**Mo2TeSe2S (P2_1/m): reaching a set mean nearest-neighbour distance by adjusting biaxial strain in the (001) plane**

My target is a mean nearest-neighbour distance of 2.4844 Å for Mo2TeSe2S (P2_1/m), with a tolerance of 0.0010 Å. I vary the biaxial strain in the (001) plane and calculate each setting with r2SCAN+D3(BJ) in VASP 6.6.1. For this question I am limited to the settings -1.2, 0, +1.2 and +2.4 %, and I cannot place runs between them.

At 0 % I get 2.4921 Å. The value so far was too high. Since stretching a crystal usually moves its atoms apart, I moved to -1.2 %, on the side this points to, and obtained 2.4848 Å. This result lies within the tolerance, and I ended the search at this point.